## The formation energy of crystals of space group Imm2: a search for a set value

Which of 13 crystals of space group Imm2 has a formation energy of -0.5631 eV/atom, within 0.0400 eV/atom? We calculate the formation energy for one candidate at a time, with LDA in GPAW 26.7.0. The known values of the mean atomic mass are these:

| candidate | mean atomic mass (u) |
|---|---|
| MgZn2Se3 | 65.33 |
| YInAg2Au2 | 135.57 |
| In3As2P | 87.55 |
| MgZn2S3 | 41.87 |
| Pb4Se3S | 137.22 |
| CoNiIrSi6 | 53.15 |
| AlIn2SbAs2 | 88.04 |
| GeSn5C4 | 71.42 |
| ReWMo2O12 | 47.12 |
| Al3Sb2As | 66.56 |
| Al2GaP3 | 36.10 |
| Ga2S3 | 47.13 |
| HfTaNbC3 | 81.40 |

The mean atomic mass helps us here. In earlier results for crystals of space group Imm2, crystals with a higher mean atomic mass mostly also had a higher formation energy.

Our first choice is Al3Sb2As. The calculated formation energy is -0.2443 eV/atom. The result is too high. A crystal with a lower mean atomic mass should help. We choose CoNiIrSi6, at 53.15 u, and get -0.5554 eV/atom. The result is close enough to -0.5631 eV/atom, and the search stops here.